### Finding the thickness of a film with (11-20) faces that gives MgCdS2 (P3m1) a target electron affinity

Aim: find the thickness of a film with (11-20) faces at which MgCdS2 (P3m1) has an electron affinity of 3.55 eV, within 0.01 eV, using HSE06@PBE in GPAW. Relaxation of the structures was done earlier with r2SCAN, not with the method used here. Runs are possible only at 6.1, 8.1, 10.2 and 12.2 Å.

The search starts at 10.2 Å, which gives 3.57 eV.

This is above the target. With a single run the direction is unclear, so 12.2 Å is tried next: 3.65 eV.

The last step moved away from the target, so the search turns to 8.1 Å, on the other side. It gives 3.55 eV.

This is within tolerance of the target, so the search ends.